Crystals that contain tungsten with a given formation energy

Target: a formation energy of -0.112 eV/atom (within 0.020 eV/atom) among 13 crystals that contain tungsten. Candidates are calculated one at a time with PBEsol using GPAW. Earlier calculations provide the mean nearest-neighbour distance for all candidates, as shown here.

```
candidate,structure,mean nearest-neighbour distance (Å)
WTeO6,Cmmm,1.8940
W3MoSi8,C2/m,2.5955
WMo5C6,Amm2,2.1794
Ti2WSi6,C222,2.5333
PtWMo2,P4/mmm,2.7675
TaAl7CuW2,Cm,2.6288
NbWSi2Ge2,Cmmm,2.6679
WP2,Cmc2_1,2.2680
WB,Cmcm,2.0859
Li2WSnS6,R3,2.3805
TaNbW2Te8,Pm,2.7471
AgW3,R-3m,2.6625
WSe2,P4_2/mnm,2.4773
```

Within crystals that contain tungsten, earlier data link a larger mean nearest-neighbour distance with a higher formation energy in most cases. This guides the choice, and the rule is not applied beyond crystals that contain tungsten.

1. First candidate: WB, giving -0.417 eV/atom.
2. The result falls short of the target. Next is WP2, whose mean nearest-neighbour distance is larger at 2.2680 Å, and it gives -0.488 eV/atom.
3. Contrary to the rule of thumb, WP2 moves the result away from the target, which shows that the mean nearest-neighbour distance is not the only factor. The search continues. The next candidate, WSe2, has a larger mean nearest-neighbour distance of 2.4773 Å and gives -0.107 eV/atom.

With this result the crystal meets the target of -0.112 eV/atom, after three runs in all.